## The biaxial strain in the (110) plane at which MnAl2Co (P4/mmm) reaches a set in-plane stress

This section looks for the biaxial strain in the (110) plane that gives MnAl2Co (P4/mmm) an in-plane stress of -3.215 GPa, within 0.600 GPa. All runs use PBEsol in VASP 6.6.1. Calculations are available only at -2.4, -1.2, +1.2 and +2.4 %.

The search starts at -2.4 %. The result is -7.372 GPa.

A result that is too low calls for a change of setting. The change is chosen because more stretching needs more tensile stress. +1.2 % is taken next. It yields 3.127 GPa.

By a straight line through the last two results, the target lies at about -1.0 %. Of the available settings, -1.2 % is nearest. It yields -3.572 GPa.

This is within the tolerance. The search ends here.